# Selecting a crystal with a target density from crystals that contain niobium

From 10 crystals that contain niobium, a crystal with a density of 7.260 g/cm³, within 0.300 g/cm³, was sought. Each candidate was calculated individually with PET-MAD-S 1.6 in UPET. The mean atomic mass was already known for every candidate and is listed below.

| candidate | mean atomic mass (u) |
|---|---|
| NbAlPtRu (P4mm) | 104.0 |
| SrLi2Nb2O7 (Cmcm) | 33.3 |
| Hf2NbCN2 (Immm) | 81.7 |
| NbNO (I4_1md) | 41.0 |
| Ta2Nb2CN3 (Cmmm) | 75.2 |
| ZrNbMo2 (P2/m) | 94.0 |
| Zr5Nb (Pmmm) | 91.5 |
| TaNb5N6 (C2/m) | 60.8 |
| Nb4VC5 (R-3m) | 48.3 |
| Ta2Nb3N5 (R-3m) | 71.1 |

Earlier results for crystals that contain niobium had shown a tendency for those with a higher mean atomic mass to have a higher density as well, and the search made use of this. Starting with SrLi2Nb2O7, we obtained 4.727 g/cm³. The next candidate, TaNb5N6, was chosen for its higher mean atomic mass of 60.8 u, because the previous value was too low. It gave 9.342 g/cm³. According to a linear estimate, the target corresponded to a mean atomic mass of about 48.4 u. The next candidate was Nb4VC5 (48.3 u), which gave 7.367 g/cm³. This matched the target of 7.260 g/cm³ within the tolerance, so this crystal was the one being looked for.